Target: a maximum atomic spin moment of 4.3 μB within 0.1 μB, among 9 single layers. Each candidate is calculated in turn with LDA in the unnamed code.

Known mean nearest-neighbour distances of the candidates, taken from earlier calculations, are listed below.

```
candidate    mean nearest-neighbour distance (Å)
MgMnBr4                                     2.62
MnBr2                                       2.62
Ta3CrTe7Se                                  2.62
Ta3CrSe8                                    2.49
NiBr2                                       2.46
Ta3CrTe8                                    2.67
Ta3CrTe3Se5                                 2.52
Ta3CrTe4Se4                                 2.56
VO2                                         1.90
```

The search is guided by earlier results for single layers: where the mean nearest-neighbour distance is larger, the maximum atomic spin moment is mostly larger as well.

First candidate: NiBr2, 1.3 μB. Below the target, so a larger mean nearest-neighbour distance is tried next. MgMnBr4, at 2.62 Å, gives 4.3 μB. This crystal is the one looked for, and the search ends here.